The goal was to identify which of 14 crystals that contain copper has a density of 5.6 g/cm³ to within 0.2 g/cm³. For this purpose, the density was calculated with PBEsol in GPAW, one candidate after another. The known values of the mean atomic mass for the candidates are collected in the following table.

<table>
<tr><th>candidate</th><th>mean atomic mass (u)</th></tr>
<tr><td>InCuAgPd3 (P3m1)</td><td>100.9</td></tr>
<tr><td>Ga6CuRu (P-6m2)</td><td>72.9</td></tr>
<tr><td>ZnCu2PbTe4 (Aem2)</td><td>113.8</td></tr>
<tr><td>YCu (Pnma)</td><td>76.2</td></tr>
<tr><td>Ga2CuAgSe4 (I-4)</td><td>78.3</td></tr>
<tr><td>Cu2BrCl (Amm2)</td><td>60.6</td></tr>
<tr><td>Cu6SeC (P-6m2)</td><td>59.0</td></tr>
<tr><td>Co3Cu4Pt (P3m1)</td><td>78.3</td></tr>
<tr><td>GaCuC (half-Heusler)</td><td>48.4</td></tr>
<tr><td>CuScO2 (P4/mmm)</td><td>35.1</td></tr>
<tr><td>In3Cu2Au (P-3m1)</td><td>111.4</td></tr>
<tr><td>LiGa2CuS4 (I-4)</td><td>42.3</td></tr>
<tr><td>LuYCuOs (F-43m)</td><td>129.4</td></tr>
<tr><td>CoCu2SnSe4 (I-42m)</td><td>77.6</td></tr>
</table>

Since earlier results for crystals that contain copper show that a higher density is mostly found where the mean atomic mass is higher, the search was directed accordingly.

The first candidate, GaCuC, gives a density of 7.3 g/cm³. The value exceeds the target, and we therefore selected CuScO2, whose mean atomic mass of 35.1 u is lower. Its calculation gives 5.7 g/cm³. This candidate is accordingly the crystal in question, which brought the search to an end.